Calculations with PBE in VASP 6.6.1 were used to find which of 11 crystals of space group I4/mmm has a mean nearest-neighbour distance of 2.079 Å, within 0.040 Å. We calculated one candidate at a time. The candidates and their known mean atomic mass are listed below.

```
candidate   mean atomic mass (u)
Sr2CrO4                       42
MnNi4                         58
ZnPb3Se2S2                   114
Zr2Cd                         98
TiCo3                         56
YNi2B2C                       40
Ba4CaO5                       67
VNi3                          57
Ag4AsI                       106
ZrHf4C5                       87
RbLaBi                       144
```

In earlier results for crystals of space group I4/mmm, crystals whose mean atomic mass is higher mostly have a larger mean nearest-neighbour distance. We rely on this trend when selecting candidates. For the first candidate, ZrHf4C5, the mean nearest-neighbour distance came out as 2.320 Å. To lower the result, the next candidate needed a lower mean atomic mass. Ba4CaO5, with 67 u, gave 2.571 Å. The value for Ba4CaO5 moved away from the target, which the rule of thumb did not predict. Other factors besides the mean atomic mass are involved. Since the value was above the target, we chose a crystal with a lower mean atomic mass. The choice was Sr2CrO4, at 42 u, which gave 2.105 Å. It is therefore the crystal that was looked for. The search required three runs.